At which pressure does the mean nearest-neighbour distance of CdSnSe2 (P-6m2) reach 2.702 Å, within 0.004 Å? Calculations with rVV10 in the unnamed plane-wave code answer this. Only the values 0, 1.5, 3 and 6 GPa can be sampled in the calculations.

The search begins at 0 GPa, which gives 2.721 Å. The value so far is too high. We know that pressure usually brings the atoms closer together. The next run therefore used 3 GPa. It gave 2.672 Å. The last two runs, joined by a straight line, point to about 1.2 GPa. At 1.5 GPa, the nearest available setting, the result is 2.701 Å. The target is reached at 1.5 GPa, where the value is 2.701 Å. This took three runs.